Find the biaxial strain in the (001) plane for which the band gap of WSnO5 (Pmc2_1) is 0.47 eV, to within 0.04 eV. The band gap comes from AM05 calculations in VASP 6.6.1. All structures were first relaxed with PBEsol. The calculations here then started from them. The available settings are -1.5, -0.75, 0 and +0.75 %. There are no runs at any other setting.

Starting point: 0 %, which gives 0.39 eV.
Too low, and one run alone gives no direction. At −1.5 % the result is 0.78 eV.
The target lies between the results at −1.5 % and 0 %, so next is −0.75 %, between the two. It gives 0.57 eV.
−0.75 % and 0 % are neighbouring settings, and the target of 0.47 eV lies between their results. Neither result is within the tolerance, so no setting qualifies. The closest is 0 %, at 0.39 eV. A straight line between the two results reaches 0.47 eV at about −0.33 %.

The table below repeats each run from the text above, in chronological order.

```
strain (%)	band gap (eV)
0	0.39
-1.5	0.78
-0.75	0.57
```